# Which biaxial strain in the (001) plane brings Zr3GeO8 (I-42m) to the set density

The question is at which biaxial strain in the (001) plane the density of Zr3GeO8 (I-42m) comes to 5.775 g/cm³, within 0.010 g/cm³. It is settled by rigid-ion Morse calculations run in LAMMPS. Runs are possible only at 0, +0.8, +1.6 and +2.4 %.

First run at 0 % gives 5.925 g/cm³. Next run: +0.8 %, chosen because the value is too high and stretching a crystal usually lowers its density. It gives 5.851 g/cm³. A linear estimate from the last two runs points to about +1.62 %. The closest available setting, +1.6 %, gives 5.777 g/cm³. The search ends with this run, as the result lies within the tolerance.